### Search over biaxial strain in the (0001) plane for a target density of Zn3CdSeS3 (R3m)

We search for the biaxial strain in the (0001) plane that brings the density of Zn3CdSeS3 (R3m) to 4.31 g/cm³ ± 0.01 g/cm³, using SevenNet-0 in SevenNet. Only 0, +1, +2 and +3 % can be used as settings for the runs.

At 0 %, the first calculation yields 4.47 g/cm³. Because stretching a crystal usually lowers its density, a value that is too high points to +2 % as the next setting. That run gives 4.36 g/cm³.

The last two runs, joined by a straight line, point to about +2.9 %. At +3 %, the nearest setting available, the result is 4.31 g/cm³. This meets the target within the tolerance, which ends the search.